# A target density among crystals of two elements

Among 14 crystals of two elements, I looked for one with a density of 7.4 g/cm³, give or take 0.5 g/cm³. Each candidate was calculated separately with vdW-DF-cx in SIESTA 5.4.2.

The table lists the mean atomic mass of each candidate, which was known beforehand:

| candidate | mean atomic mass (u) |
|---|---|
| WS3 (P6/mmm) | 70.0 |
| NbAs (WC type) | 83.9 |
| Hf3Zn (Pmm2) | 150.2 |
| ScAl3 (Cu3Au type) | 31.5 |
| TiAl3 (I4/mmm) | 32.2 |
| ZnAu (CsCl type) | 131.2 |
| Si3N4 (Fd-3m) | 20.0 |
| MnCl2 (C2/m) | 41.9 |
| CaZn5 (P6/mmm) | 61.2 |
| GeSe2 (CdI2 type) | 76.9 |
| Ta3Zn (Pmm2) | 152.1 |
| ScPt5 (P6/mmm) | 170.1 |
| TaS2 (R3m) | 81.7 |
| CuBr (zinc blende) | 71.7 |

Among crystals of two elements, the earlier data show mean atomic mass and density mostly rising together: a higher mean atomic mass usually means a higher density. The choice of candidates follows that.

First up: Si3N4, with a density of 3.9 g/cm³. The value falls short, so the search moves to a higher mean atomic mass. CaZn5, with 61.2 u, comes out at 6.1 g/cm³. A straight line through the last two results puts the target at a mean atomic mass of about 85.5 u. Of the candidates left, NbAs is closest (83.9 u), and it gives 8.0 g/cm³. From the last two results, a linear estimate gives a mean atomic mass of about 76.7 u. Of the remaining crystals, GeSe2 is nearest with 76.9 u. Its result is 5.6 g/cm³. Since the result is below the target, I picked a crystal with a higher mean atomic mass, TaS2 with 81.7 u, and got 7.2 g/cm³. This one meets the target of 7.4 g/cm³, so the search ends here after five runs.